The strain along [010] under uniaxial stress required for the density of Ti2Nb2CN3 (Pmmm) to reach 6.91 g/cm³, within a tolerance of 0.01 g/cm³, is located by a series of PBEsol runs in VASP. The accessible settings were limited to -1, -0.5, 0, +0.5 and +1 %, and no intermediate values were considered.

The search is started at +1 %, where 6.84 g/cm³ is obtained.

Because stretching a crystal usually lowers its density and the current value was too low, +0.5 % was chosen for the next run, giving 6.87 g/cm³.

From a straight line through the two most recent results, the target is expected at about −0.17 %. At 0 %, the nearest available setting, 6.89 g/cm³ is obtained.

A linear estimate from the last two runs places the target near −0.50 %, so the closest available setting, −0.5 %, is used next and yields 6.91 g/cm³.

This result is within the tolerance, so the search was concluded.